We search for the strain along [001] under uniaxial stress that brings the mean nearest-neighbour distance of ZrHf3N4 (C2/m) to 2.2600 Å within 0.0004 Å, using PET-OMat-S in UPET. The setup permits calculations at -2, -1, 0, +1 and +2 % and at no other settings.

The search begins at 0 %, which gives 2.2565 Å. The current result is too low, and stretching a crystal usually moves its atoms apart. The search therefore tries +2 % next and obtains 2.2600 Å. The result lies within the tolerance, which ends the search after two runs.